## Finding the share of In replaced by Ga that gives In2AsP (Pmn2_1) a target mean nearest-neighbour distance

For In2AsP (Pmn2_1), the share of In replaced by Ga is varied until the mean nearest-neighbour distance reaches 2.371 Å within 0.008 Å. Each run is a PBEsol calculation in the unnamed plane-wave code. Results are available for 0, 25, 50, 75 and 100 %, and nowhere in between.

A first calculation at 75 % yields 2.397 Å. Too high so far. A single point cannot tell which way the value moves, so another run is made at 50 %, giving 2.434 Å. The last two runs, joined by a straight line, point to about 93 %. The nearest setting available is 100 %, and it gives 2.376 Å. With the target of 2.371 Å met within the tolerance, the search ends.